Using the unnamed code with r2SCAN+rVV10, we calculate the formation energy of 13 crystals of space group I4/mmm one at a time until one comes within 0.100 eV/atom of −2.671 eV/atom.

For guidance, the table below gives the known mean atomic mass of every candidate.

```
candidate      mean atomic mass (u)
In2FeF4                       51.64
InNi3                         72.72
Hf2TiC3                       73.48
MnCo5Ni2                      58.37
Nb2O5                         37.97
Co2Pt3Si10                    65.60
Nb5SbO6                       56.86
Cd3TeS2                       88.16
MnCo5Pt2                      92.47
Sr4TaNbAl2O12                 43.51
NiAgSn                        95.09
InNiSn                        97.41
Co2Ni3Si10                    38.32
```

Looking at earlier results for crystals of space group I4/mmm, a higher mean atomic mass usually comes with a higher formation energy. The search makes use of this.

Starting with InNi3, the calculation gives −0.032 eV/atom. With the result above the target, we try Nb2O5, whose mean atomic mass of 37.97 u is lower. Its result is −2.714 eV/atom. That makes it the crystal the search was after, and it ends after two runs.